The question addressed here is at which strain along [100] under uniaxial stress the uniaxial stress of AlGaPN (Pmm2) equals 2.58 GPa to within 0.30 GPa. Calculations with PBEsol in VASP are used to answer it. The available runs are restricted to the settings -1.5, -0.75, +0.75 and +1.5 %.

The search starts at −1.5 %, where the result is −2.71 GPa. The last value was too low. Because more stretching needs more tensile stress, the search continued at +0.75 %, where the value is 1.36 GPa. A straight line through the last two runs reaches the target at about +1.42 %. The nearest available setting is +1.5 %, which gives 2.77 GPa. With this result the target of 2.58 GPa is met within the tolerance, and the search ends.